A search over point defects in crystals that contain oxygen for a given change in volume per atom

The task is to pick out, from 14 point defects in crystals that contain oxygen, a crystal whose change in volume per atom is -9.109 % within 0.400 %. Each candidate is calculated in turn with r2SCAN, using the unnamed plane-wave code.

The table below lists the distance to the site's neighbours for each candidate, taken from earlier calculations.

```
candidate  crystal structure                      defect  mean distance to neighbours (Å)
LiO                 P6_3/mmc   K-doped, cell of 32 atoms                             2.30
Li2O                    Pnma  As-doped, cell of 48 atoms                             2.39
SnSiO4                  Cmmm                     12.5% N                             2.06
ZnAl2O4               spinel                    12.5% Se                             2.15
YGaO3                 P6_3cm  Zn-doped, cell of 30 atoms                             2.03
CaCuO2                P4/mmm  Sc-doped, cell of 32 atoms                             2.32
ZrO2                  rutile  Cl-doped, cell of 24 atoms                             2.54
SiGeO4                C222_1   P-doped, cell of 24 atoms                             2.24
MgSc2GeO6             P2_1/c   F-doped, cell of 40 atoms                             2.20
SrRuTeO6                P312   F-doped, cell of 27 atoms                             2.18
Sr2TaGaO6               I4/m   N-doped, cell of 30 atoms                             2.02
Si2N2O                Cmc2_1  Au-doped, cell of 40 atoms                             2.05
ZnAlNO                Pca2_1  As-doped, cell of 32 atoms                             2.29
PbO2                    Pa-3                      25% Ge                             1.93
```

Among point defects in crystals that contain oxygen, a larger distance to the site's neighbours has mostly gone with a larger change in volume per atom in earlier results. That helped decide which candidate to try.

The first calculation, for N-doped Sr2TaGaO6, gave 0.788 %.

That is too high, so the next candidate has a smaller distance to the site's neighbours: PbO2 with 25% Ge, with 1.93 Å. It gave -9.142 %.

Since that is close enough to -9.109 %, this crystal is the one the search was meant to find, and the search ends after two runs.